The target is a mean nearest-neighbour distance of 3.381 Å (within 0.001 Å) for LaMg (CsCl type). Calculations with PBEsol in the unnamed plane-wave code locate the required strain along [001] under uniaxial stress. Runs are available at -2, -1, 0, +1 and +2 % and at no intermediate values.

Starting from −1 %, the result is 3.383 Å. The value so far is too high. Since stretching a crystal usually moves its atoms apart, the next run uses −2 % and gives 3.381 Å. Since this matches the target of 3.381 Å within the tolerance, no further runs are needed.